This memo tracks a search: for MnGaCo2 (Heusler), what strain along [110] under uniaxial stress brings the volume per atom to 11.240 Å³ within 0.010 Å³? Each run uses PBEsol in the unnamed code. We can run the calculations at 0, +1.5, +3 and +4.5 % and at no other settings.

The first run, at 0 %, gives 11.173 Å³. So far the result is too low. We know that stretching a crystal usually gives it more volume, so that points to +1.5 % as the next setting. It gives 11.240 Å³. That result is within the tolerance, which wraps up the search after two runs.